Goal: the biaxial strain in its plane at which the maximum zone-centre phonon frequency without LO shift of SnPbO2 (single layer) reaches 489.3 cm⁻¹, within 2.0 cm⁻¹. Calculations with PET-MAD-S 1.6 in UPET 0.3.1 answer this. Only the settings 0, +1, +2 and +4 % are available for runs.

The first result, at 0 %, is 499.8 cm⁻¹. Result of the first run: too high, at the end of the range of settings. The search therefore continues on the one remaining side, with +1 %, which gives 489.9 cm⁻¹. The result meets the target of 489.3 cm⁻¹ within tolerance, and the search is complete.